# Selecting among crystals of space group R-3m that contain antimony by their density of states near the Fermi level

Among 13 crystals of space group R-3m that contain antimony, we look for one with a density of states near the Fermi level of 0.86 states/eV per atom, within 0.02 states/eV per atom, calculating the density of states near the Fermi level with PBE in VASP 6.6.1 for one candidate at a time.

For reference, the table below lists the volume per atom of each candidate, taken from earlier calculations.

```
candidate,volume per atom (Å³)
InAlSb2,26.5
In2SbAs,26.4
Mg2SbBr,27.2
Cd2SbCl,27.8
Cu2SbBr,19.9
NaAg4Sb2,23.3
LaYSb2,32.4
V3Sb2,18.0
Cd2SbI,31.0
Al2SbP,19.9
AuSbS2,20.9
CaGa2Sb2,28.8
MgSiSb2,24.4
```

Among crystals of space group R-3m that contain antimony, a larger volume per atom has mostly gone together with a lower density of states near the Fermi level in earlier results. This trend guides which candidate we try next. Calculating Cd2SbI first, we find a density of states near the Fermi level of 0.30 states/eV per atom. Being below the target, this calls for a candidate with a smaller volume per atom. Cu2SbBr, at 19.9 Å³, gives 0.35 states/eV per atom. The value lies below the target, so we move to V3Sb2, whose smaller volume per atom of 18.0 Å³ should help. It gives 0.87 states/eV per atom. This is within the tolerance of the target value, so this crystal is the one we were looking for, found after three runs.